For ZrHf3O8 (P-4m2), the aim is to find the biaxial strain in the (001) plane at which the volume per atom comes to 11.789 Å³ within 0.040 Å³. Calculations with PBE, carried out in GPAW 26.7.0, settle the matter. Runs are possible at no settings other than -2.4, -1.2, 0, +1.2 and +2.4 %, so the question can be answered only to within the spacing of this set.

A first calculation at −2.4 % yields 10.944 Å³. It is known that stretching a crystal usually gives it more volume. With the current value too low, this fixes the side on which the search must continue, and the run with −1.2 % returned 11.143 Å³.

On a linear estimate based on the last two runs the target lies at roughly +2.7 %. Of the settings available, +2.4 % comes closest, and there the result is 11.805 Å³. This lies within the tolerance, and the search ends here.